Using FLEUR with PBEsol, the band gap is calculated for candidates from 10 crystals of space group P31m, one at a time, until one reaches 1.24 eV within 0.08 eV. Each structure had already been relaxed with PBE, and these calculations were performed on the resulting geometries. The search is guided by the mean atomic mass, which is already known for all candidates:

```
candidate,mean atomic mass (u)
Zn6Te3Se2S,80
B6AsP2N3,20
Al5InN6,28
NiCu3Pt2Ir3,135
AlGa5N6,38
Zr3Hf2NbC3N3,67
Ni2Cu3PtIr3,120
Sc5AlN6,28
MgZn5O6,37
ScAl2In3N6,44
```

For crystals of space group P31m, previous results indicate that the band gap is mostly smaller where the mean atomic mass is higher, and the search makes use of this.

A first calculation, for Zn6Te3Se2S, returns 0.30 eV. With the value below the target, a candidate with a lower mean atomic mass is needed, and AlGa5N6 (38 u) gives 2.04 eV. Drawing a straight line through the two latest results gives a mean atomic mass of about 57 u. Zr3Hf2NbC3N3, with 67 u, is the nearest of those remaining and gives 0.00 eV. A straight line through the two most recent results gives an estimated mean atomic mass of 49 u for the target. ScAl2In3N6, whose mean atomic mass of 44 u is the nearest available, gives 1.20 eV. This is the crystal that was sought, and the search ends here.